We look for the biaxial strain in the (0001) plane that brings the density of La4Y2O9 (R3) to 6.496 g/cm³, within 0.005 g/cm³, calculating each setting with PBEsol in the unnamed code. We can only run the calculations at -1, -0.5, 0, +0.5 and +1 %.

Run one is at 0 %. It gives 6.442 g/cm³. Because stretching a crystal usually lowers its density and the current value is too low, the next setting to try is -1 %. This yields 6.494 g/cm³. The value lies within the tolerance of the target, so no further runs are needed.